The thickness of a film with (001) faces is sought at which Ti3CN2 (Immm) has a surface energy of 2.95 J/m², with a tolerance of 0.01 J/m². Calculations with PBEsol in VASP 6.6.1 decide the question. Only the settings 4.5, 9, 13.5 and 18 Å can be computed.

At 4.5 Å the calculation yields 3.09 J/m².

An extreme setting was used first and gave a value above the target. The search is thus confined to the settings on the opposite side, of which 9 Å is taken next. It yields 2.95 J/m².

With this result the target of 2.95 J/m² is reached within the tolerance, and the search stops.